Among 11 crystals that contain magnesium, we seek one whose bulk modulus equals 30.7 GPa within 5.0 GPa. The bulk modulus is computed with PBE in VASP, for a single candidate per run.

For each candidate, the formation energy is known from previous calculations, as listed here.

| candidate | structure | formation energy (eV/atom) |
|---|---|---|
| MgSe | wurtzite | -1.260 |
| Mg2ZrHfO6 | R3 | -3.157 |
| MgHg2N2 | P-3m1 | 0.637 |
| MgZnO2 | P-4m2 | -2.042 |
| Mg3Te2S | I-4m2 | -1.017 |
| Mg2ZnCdS4 | P3m1 | -1.054 |
| Y2MgTe4 | P-6m2 | -1.021 |
| Mg3Sn2PbSe6 | C2/m | -0.813 |
| BaMg2Bi2 | P-3m1 | -0.623 |
| Mg2HgTe2S | P3m1 | -0.740 |
| CaMgRh4O8 | F-43m | -1.337 |

To guide the choice, we rely on a trend seen in earlier results for crystals that contain magnesium: where the formation energy is higher, the bulk modulus is mostly lower.

The first candidate is Mg2HgTe2S. Its bulk modulus comes out as 38.5 GPa.

The result is above the target. We therefore choose a candidate with a higher formation energy, namely BaMg2Bi2 (-0.623 eV/atom), and obtain 31.9 GPa.

Hence this crystal is the one we set out to find, and the search ends.